### Setting the lattice parameter b of Hf4ZnAu (C2/m) by share of Hf replaced by Ti

At what share of Hf replaced by Ti does the lattice parameter b of Hf4ZnAu (C2/m) reach 3.09 Å, within 0.01 Å? Calculations with PET-OMat-S in UPET 0.3.1 answer this. Calculations can be done for 0, 25, 50, 75 and 100 % and for no other setting.

At 0 %, the result is 3.25 Å. The value from the first run is too high. That run used an extreme setting, so every remaining setting lies on one side. We try 25 % next and get 3.20 Å. A straight line through the last two results points to 80 %. The nearest setting we can use is 75 %. It gives 3.09 Å. So 75 % is the answer. It gives 3.09 Å, within tolerance.